Looking through crystals that contain germanium to match a required band gap

I wanted to find out which of 10 crystals that contain germanium had a band gap of 2.3 eV, within 0.1 eV. The candidates were calculated one at a time with HSE06 in VASP. The crystal structures used here had been relaxed beforehand with r2SCAN. The mean atomic mass of each candidate was already known and is listed in the following table.

```
candidate          mean atomic mass (u)
Ca2PtGe3 (P6/mmm)                    82
CoGe (P2_13)                         66
Cd2Ge2I3N3 (R3)                      79
GeSn3S8 (C2)                         57
HfGe2N4 (R3m)                        54
Si2Ge3Sn (Imm2)                      65
SiGe5 (P3m1)                         65
Ge5Te3Se2 (R-3m)                     90
Si3Ge (C2/m)                         39
Si6Ge2Sn3C (Cm)                      57
```

For crystals that contain germanium, earlier results had shown that a higher mean atomic mass mostly went with a smaller band gap. The next candidate was chosen with this in mind.

First, CoGe was calculated, giving a band gap of 0.0 eV.

This was too low, so a crystal with a lower mean atomic mass was chosen next: HfGe2N4, whose mean atomic mass was 54 u. It gave 2.3 eV.

This was the crystal that was being looked for, so the search ended.